## Locating the biaxial strain in the (110) plane at which LaRhGe3 (I4mm) attains a prescribed density

This section follows a search for the biaxial strain in the (110) plane that gives LaRhGe3 (I4mm) a density of 7.913 g/cm³, within 0.030 g/cm³, the density being calculated with PBEsol in GPAW. Only the settings -3, -1.5, 0, +1.5 and +3 % are open to calculation, which means that the value in question has to be located within this fixed set.

Starting at +3 %, one obtains 7.579 g/cm³. It is known that stretching a crystal usually lowers its density. With the current value too low, this fixes the side on which the search must continue, and the run with +1.5 % returned 7.718 g/cm³. Drawing a straight line through the last two points, one expects the target near -0.6 %. The run at 0 %, the nearest setting to this, yields 7.856 g/cm³. The direction was right but the step too small, so the next run is made further on, at -1.5 %, and gives 7.988 g/cm³. The search therefore stops here. The target value 7.913 g/cm³ lies between the results for the adjacent settings -1.5 % and 0 %, but both miss it by more than the tolerance allows. The better of the two is 0 %, with 7.856 g/cm³, while a straight line through both results meets the target at approximately -0.6 %.

The table below summarises the full sequence of runs just described, from the first to the last.

```
strain (%)  density (g/cm³)
3                     7.579
1.5                   7.718
0                     7.856
-1.5                  7.988
```